At which share of La replaced by Y would the density of La2O3 (P-3m1) come to 5.684 g/cm³, within 0.050 g/cm³? We answered this with PET-OMat-S runs in UPET. The search was limited to the settings for which runs were possible, namely 0, 25, 50, 75 and 100 %.

At 100 %, the first result was 5.455 g/cm³. With the first run at one end of the range and its value too low, the remaining settings all lay on one side. We ran 50 % next and obtained 6.000 g/cm³. Following a straight line through the previous two runs to about 79 %, we ran at the nearest setting, 75 %, and obtained 5.713 g/cm³. It was within the tolerance, so the search stopped there.